Candidates from a set of 12 crystals of three elements are calculated one at a time with LDA in VASP, until one shows a minimum direct gap of 0.416 eV within 0.100 eV. A relaxation with r2SCAN provides the crystal structures used here.

Each candidate's mean atomic mass, known in advance, appears in the table below.

```
candidate              mean atomic mass (u)
TaInO4 (P2/c)                         59.96
HfNiGe (half-Heusler)                103.27
ZrTiO4 (Pmma)                         33.85
BSbO4 (I4_1/amd)                      32.76
Sc4InN5 (Immm)                        36.47
Sr2SO (Pmma)                          55.82
Ge2TeSe (Cm)                          87.96
AlInAs2 (Pmn2_1)                      72.91
TlAgSe (Pnma)                        130.41
WSnO5 (Cm)                            54.65
Li2GeF6 (P321)                        22.28
PbSO3 (P2_1/m)                        57.45
```

Among crystals of three elements, a higher mean atomic mass mostly goes with a smaller minimum direct gap in earlier results. We use this trend to choose the next candidate. The first candidate, Sr2SO, gives 1.180 eV. The value exceeds the target, and we choose AlInAs2, whose mean atomic mass is higher at 72.91 u. It gives 0.482 eV. This crystal is the one sought, and the search ends.